Question: at which shear strain between [11-20] and [0001] does the band gap of GaN (wurtzite) come to 3.47 eV, within 0.01 eV? I answer it with evGW0@r2SCAN calculations in VASP. All structures had been relaxed with HSE06 first. Runs are possible at 0, +1.5, +3 and +4.5 % only.

I start at 0 %. It gives 3.55 eV. I started at one end of the available settings and the value was too high. Every remaining setting lies on one side. With +3 % the value is 3.41 eV.

Drawing a straight line through the last two results, I expect the target at about +1.7 %. At +1.5 %, the nearest setting, the result is 3.47 eV. This is close enough to 3.47 eV. The search ends after three runs.

Below are all runs, in the order in which I ran them.

| strain (%) | band gap (eV) |
|---|---|
| 0 | 3.55 |
| 3 | 3.41 |
| 1.5 | 3.47 |